## Screening sheets that contain sulfur for a target ionisation energy

Which of 11 sheets that contain sulfur has an ionisation energy of 6.8 eV within 0.1 eV? Ionisation energy is calculated one candidate at a time with HSEsol in VASP 6.6.1. The structures used had been relaxed with PBE+D3(BJ). Each candidate's band gap is already known from earlier calculations:

| candidate | form | band gap (eV) |
|---|---|---|
| SnSeS | 2 layers | 1.4 |
| BiSbS3 | 2 layers | 1.3 |
| Sb2S3 | 2 layers | 0.8 |
| In2SeS | 2 layers | 2.0 |
| WMoS4 | 3 layers | 1.6 |
| WSeS | 4 layers | 1.3 |
| HfSeS | single layer | 1.4 |
| GaInS2 | 2 layers | 2.4 |
| In2S3 | single layer | 1.8 |
| MoS2 | turned 180°, S over S | 2.2 |
| Bi2S2O | 2 layers | 0.9 |

In earlier results for sheets that contain sulfur, band gaps and ionisation energies mostly rise together: a larger band gap usually means a higher ionisation energy. This guides the choice.

1. Candidate 1 is MoS2, with an ionisation energy of 6.2 eV.
2. Since the result falls short, the next pick has a larger band gap: GaInS2 at 2.4 eV, yielding 6.8 eV.

Match found after two runs: this crystal meets 6.8 eV within tolerance.